The share of Pd replaced by Ni that brings the density of Pd4Pt2Si3 (Amm2) to 10.76 g/cm³ ± 0.05 g/cm³ is sought, using r2SCAN in VASP. The answer must come from runs at 0, 25, 50, 75 and 100 %, since these are the only settings that can be computed.

A first calculation at 100 % yields 10.48 g/cm³. The opening run at the end of the available range fell short of the target. With one side excluded, 50 % is tried next. It gives 11.00 g/cm³.

A straight-line estimate gives about 73 %. The nearest setting, 75 %, yields 10.74 g/cm³. This is close enough to 10.76 g/cm³. The search is complete.

For reference, the runs described above are tabulated below in chronological order.

| share replaced (%) | density (g/cm³) |
|---|---|
| 100 | 10.48 |
| 50 | 11.00 |
| 75 | 10.74 |